For NaCoO2 (R-3m), the thickness of a film with (11-20) faces is varied until the mean nearest-neighbour distance equals 1.958 Å within 0.001 Å. All runs use PET-OMAD-S in UPET 0.3.1. Only the settings 4.4, 5.9, 7.3 and 8.8 Å can be used for runs.

At 8.8 Å, the first result is 1.973 Å.

An extreme setting was used first and produced a result above the target. Only one side of the range is left to search. 5.9 Å gave 1.958 Å. This result lies within the tolerance, so no further runs are needed. Total: two runs.